Finding the share of Se replaced by S that gives SiSe2 (Ibam) a chosen lattice parameter c

This section asks what share of Se replaced by S brings the lattice parameter c of SiSe2 (Ibam) to 5.7650 Å. A tolerance of 0.0200 Å applies, and the calculations use PBE+D3(BJ) in the unnamed plane-wave code. The accessible settings are limited to 0, 25, 50, 75 and 100 %.

The search begins at 50 %, which yields 5.6693 Å.

The result lies below the target. A single run gives no direction, so the next run is at 0 %. This yields 5.8380 Å.

A linear estimate from the last two results points to about 22 %. The closest setting that can be used is 25 %. It yields 5.7518 Å.

With this value the target is reached within the tolerance. The search is complete.